I am looking for a crystal among 13 point defects in crystals that contain phosphorus whose change in volume per atom is 2.88 %, within 0.30 %. Each candidate is calculated in turn with SevenNet-l3i5 in SevenNet.

Earlier calculations already give the distance to the site's neighbours for every candidate. These values are collected in the following table.

```
candidate   crystal structure                                                             defect  mean distance to neighbours (Å)
AlP                      Imm2  Se-doped, −1% biaxial strain in the (110) plane, cell of 32 atoms                             2.53
Al4In4AsP7                 P2                                          S-doped, cell of 32 atoms                             2.55
Ga2InAsP2                P3m1                                          N-doped, cell of 24 atoms                             2.11
GaInP2                   C2/m                                         Se-doped, cell of 36 atoms                             2.86
Al2PN                      Cm                 25% Si, −2.25% biaxial strain in the (10-10) plane                             2.33
AlGa3P2N2                Cmm2                                                           16.7% Zn                             2.22
Al2In5AsP6               Imm2                                         Zn-doped, cell of 28 atoms                             2.45
AlGaAsP                  Pmm2                                         Zn-doped, cell of 32 atoms                             2.43
In5As2P3                I-4m2                                                             20% Si                             2.41
Al2Ga4As5P               P3m1                                         Ti-doped, cell of 36 atoms                             2.49
TiOsP                   P-62m                                                           11.1% Nb                             2.92
AlInAsP                   R3m                                         Sn-doped, cell of 28 atoms                             2.59
Ga4Sb3P                 P-43m                                         Pb-doped, cell of 32 atoms                             2.88
```

Earlier results for point defects in crystals that contain phosphorus show that those with a larger distance to the site's neighbours mostly have a larger change in volume per atom. This guides the choice of the next candidate.

The first candidate is Se-doped AlP, and its change in volume per atom comes out as 0.78 %. The value falls short, so I move to Sn-doped AlInAsP, where the distance to the site's neighbours is larger (2.59 Å). It gives −0.05 %. Against the tendency, Sn-doped AlInAsP moved the value away from the target. Distance to the site's neighbours is clearly not all that counts. I continue. Since the value is too low, a larger distance to the site's neighbours is needed. Pb-doped Ga4Sb3P has 2.88 Å and gives 2.87 %. So this is the crystal that fits the target of 2.88 %. The search ends after three runs.